# Identifying films that contain sulfur with a target electron affinity

This study searches 10 films that contain sulfur for an electron affinity of 2.218 eV within 0.070 eV. Each candidate is evaluated in turn with WC as implemented in GPAW. The crystal structures had previously been relaxed with r2SCAN.

For each candidate, the band gap is already available from earlier calculations and is reported below.

```
candidate	crystal structure	film	band gap (eV)
YTlS2(11-20)	R-3m	7.9 Å	1.8
CdPb2S3(100)	Immm	8.0 Å	1.3
MgBeHgS3(11-20)	P3m1	3.9 Å	2.6
BeS(110)	zinc blende	15.5 Å	4.2
PbSbS2Br(100)	C2/m	13.7 Å	1.0
PbSO3(010)	P2_1/m	8.0 Å	2.4
Ag2S3(100)	Fdd2	6.0 Å	0.8
PbS(001)	rock salt	9.0 Å	1.0
TiSnS4(110)	Imma	5.0 Å	0.9
CuAsS(010)	Pnma	5.6 Å	0.9
```

The choice of candidates is guided by the observation, from earlier results for films that contain sulfur, that a larger band gap tends to coincide with a smaller electron affinity.

1. The first candidate, YTlS2(11-20), gives an electron affinity of 2.962 eV.
2. With the value too high, a larger band gap is sought, and MgBeHgS3(11-20) (2.6 eV) is selected. It returns 3.318 eV.
3. Contrary to expectation, MgBeHgS3(11-20) takes the result further from the target. The band gap is thus not all that matters, and the search proceeds. With the value too high, a larger band gap is sought, and BeS(110) (4.2 eV) is selected. It returns 2.233 eV.

The target is reproduced within the tolerance, and this crystal is accordingly selected.